# Adjusting biaxial strain in the (001) plane to reach a given density in Si5SnC6 (Cm)

The biaxial strain in the (001) plane that brings the density of Si5SnC6 (Cm) to 4.33 g/cm³ ± 0.01 g/cm³ is sought, using r2SCAN in VASP 6.6.1. Permitted settings for the runs are -3.6, -2.4, -1.2 and 0 %. Intermediate values are not available.

Starting at 0 % gives 4.09 g/cm³. The current value is too low, and stretching a crystal usually lowers its density. The search therefore moves to −1.2 %. The result there is 4.17 g/cm³. A straight line through the last two runs reaches the target near −3.6 %. The nearest available setting, −3.6 %, gives 4.33 g/cm³. This is close enough to 4.33 g/cm³. The search is complete.